Among 11 sheets that contain oxygen, we look for an electron affinity of 1.53 eV, with a tolerance of 0.20 eV. The electron affinity is calculated with HSE06@PBE in GPAW 26.7.0, one crystal after another. The crystal structures were relaxed beforehand with PBE+D3(BJ). The table below lists the band gap of each candidate, taken from earlier calculations.

```
candidate,form,band gap (eV)
WMoO4,2 layers,1.757
Ta2Mo2O11,single layer,4.476
HgSO4,2 layers,3.675
SrH4O3,single layer,6.075
AgNO2,single layer,2.826
ZnWO4,single layer,5.468
TeO2,single layer,3.654
LiIO4,2 layers,4.012
H3OF,single layer,9.200
YIO,3 layers,4.595
ZrP2H2O6,2 layers,6.397
```

Earlier work on sheets that contain oxygen shows that their electron affinities mostly fall as their band gaps grow, so the band gap of a candidate is a fair guide to its electron affinity.

1. Our first choice is ZnWO4, with a result of 3.52 eV.
2. Too high, so we pick a larger band gap. For H3OF, with 9.200 eV, we get 1.42 eV.

This crystal is the one we were looking for.